This section describes a search among 14 crystals of space group R-3m for a volume per atom of 17.03 Å³ (tolerance 0.70 Å³). Candidates were calculated sequentially with PBEsol in VASP 6.6.1.

The mean atomic mass of each candidate is already known and is listed below.

```
candidate   mean atomic mass (u)
Fe2Ni3S2                      50
NiCu5O8                       36
BeB12C2                       11
Li3Ce2Ag                      68
Mg4ZnO5                       24
Ca4Li2ZnCd                    44
CuAsTe2                       98
Ba2Ga2HgO6                    65
Zr2HfAl2N5                    48
Hf3MoC4                       85
Sn2CO                         66
KBiO2                         70
Al2CS                         25
SrZrSb2                      106
```

Earlier results for crystals of space group R-3m show that those with a higher mean atomic mass mostly have a larger volume per atom, and this trend was used to guide the choice of candidates.

Starting with Sn2CO, the calculated volume per atom is 14.49 Å³.

The result is under the target, so we moved to KBiO2, a crystal with a higher mean atomic mass (70 u). Its value is 17.22 Å³.

This crystal meets the requirement, and no further candidates were examined.